### Adjusting thickness of a film with (010) faces to reach a target mean nearest-neighbour distance for Ta2WCN2 (Amm2)

PET-OMAD-S calculations in UPET 0.3.1 are used to find the thickness of a film with (010) faces at which Ta2WCN2 (Amm2) has a mean nearest-neighbour distance of 2.031 Å, to within 0.003 Å. Runs are limited to 4.6, 9.2, 13.8 and 18.4 Å.

Initial setting 13.8 Å gives 2.024 Å.

The value is below the target, and the direction is not yet known. Second run at 18.4 Å gives 2.032 Å.

That lies close enough to the target of 2.031 Å, and the search stops here after two runs.